Which of 14 crystals that contain indium has a band gap of 2.630 eV, within 0.100 eV? The band gap is calculated for one candidate at a time with GLLB-SC in GPAW. All calculations start from structures previously relaxed with PBEsol. The mean atomic mass of each candidate is already known and is listed below.

| candidate | structure | mean atomic mass (u) |
|---|---|---|
| ScAlGa4In2Se12 | P1 | 76 |
| GaInN2 | Pmc2_1 | 53 |
| AlInAs2 | F-43m | 73 |
| GaInAsP | Pm | 73 |
| AlInAsP | Pmm2 | 62 |
| Al2GaInN4 | Pm | 37 |
| In2Si2O7 | C2/m | 36 |
| AlGa2InO6 | P-3m1 | 38 |
| InAlSb2 | F-43m | 96 |
| AlGaInP3 | Cm | 51 |
| AlInP2 | Pmn2_1 | 51 |
| GaInN2 | C2/m | 53 |
| Ga2InAsP2 | Imm2 | 65 |
| AlIn3P4 | P-43m | 62 |

Earlier results for crystals that contain indium show that those with a higher mean atomic mass mostly have a smaller band gap. This guides the choice. The first candidate is AlInAsP, with a calculated band gap of 2.078 eV. Since the value is below the target, a candidate with a lower mean atomic mass follows: GaInN2 (Pmc2_1), at 53 u. Result: 1.336 eV. Contrary to the rule of thumb, GaInN2 (Pmc2_1) is further from the target than the previous candidate. The mean atomic mass is not the only factor. Since the value is below the target, a candidate with a lower mean atomic mass follows: Al2GaInN4, at 37 u. Result: 3.011 eV. Joining the last two results by a straight line, the target corresponds to a mean atomic mass near 41 u. Next is AlGa2InO6, at 38 u, giving 4.343 eV. Against expectation, AlGa2InO6 moved the result away from the target. The mean atomic mass is a rough guide only. To bring the value down, AlGaInP3 is taken next, with a higher mean atomic mass of 51 u. It gives 2.619 eV. This is the crystal sought, and the search ends.